For GaInS3 (Cmc2_1) we ask which strain along [100] under uniaxial stress gives a volume per atom of 23.04 Å³ within 0.01 Å³. The answer comes from a series of rVV10 calculations carried out in the unnamed plane-wave code. We can only run the calculation at the following settings: -3, -2, -1 and 0 %.

We start at 0 % and obtain 23.11 Å³.

At this point the value is too high. Recall that stretching a crystal usually gives it more volume. Following this, we move to -2 %, which gives 22.95 Å³.

From the last two runs, a straight line suggests -0.9 %. We take the nearest available setting, -1 %, and obtain 23.03 Å³.

Since this lies within the tolerance, we stop here.